# Setting the effective hole mass of TiO2 (I4_1/amd) by biaxial strain in the (001) plane

At which biaxial strain in the (001) plane does the effective hole mass of TiO2 (I4_1/amd) come to 1.437 mₑ, within 0.004 mₑ? Calculations with PBE in VASP 6.6.1 answer this. Only the settings -1.2, 0, +1.2 and +2.4 % can be run.

The search starts at −1.2 %, which gives 1.546 mₑ.

The extreme setting used first gave a value above the target, so the search continues on one side only, with +1.2 %. The result is 1.448 mₑ.

Correct direction, insufficient step. Next: +2.4 %. Result: 1.439 mₑ.

This is within tolerance of the target, and the search ends.